A wanted maximum atomic spin moment among crystals that contain cobalt: work so far

My aim is a crystal among 11 crystals that contain cobalt with a maximum atomic spin moment of 0.72 μB, give or take 0.09 μB. I run PBE calculations in VASP for one candidate after another.

Here are the known values of the volume per atom for the candidates, taken from earlier calculations.

<table>
<tr><th>candidate</th><th>structure</th><th>volume per atom (Å³)</th></tr>
<tr><td>Al6CoCu3</td><td>P3m1</td><td>14.6</td></tr>
<tr><td>V5CoSb3</td><td>P6_3/mcm</td><td>15.8</td></tr>
<tr><td>LaCo3Si</td><td>P4/nmm</td><td>15.8</td></tr>
<tr><td>LiCoPO4</td><td>Pnma</td><td>10.1</td></tr>
<tr><td>Nb3Fe2CoB</td><td>Fd-3m</td><td>13.7</td></tr>
<tr><td>Co3Pd</td><td>R-3m</td><td>12.2</td></tr>
<tr><td>Fe2Co3Pd3</td><td>P-4m2</td><td>13.0</td></tr>
<tr><td>CoPd3N</td><td>P4/mmm</td><td>13.1</td></tr>
<tr><td>YCrCo4</td><td>Immm</td><td>13.9</td></tr>
<tr><td>Al5CoAg2</td><td>P-3m1</td><td>15.7</td></tr>
<tr><td>Sc4Fe3CoRh4</td><td>P2/m</td><td>15.4</td></tr>
</table>

For crystals that contain cobalt, the maximum atomic spin moment is mostly smaller where the volume per atom is larger, according to earlier results. This guided my choice.

The first candidate is YCrCo4, with a maximum atomic spin moment of 1.63 μB. Above target, so the next candidate is Al5CoAg2, with a larger volume per atom of 15.7 Å³. It gives 0.67 μB. This is the crystal I was looking for, so the search ends after two runs.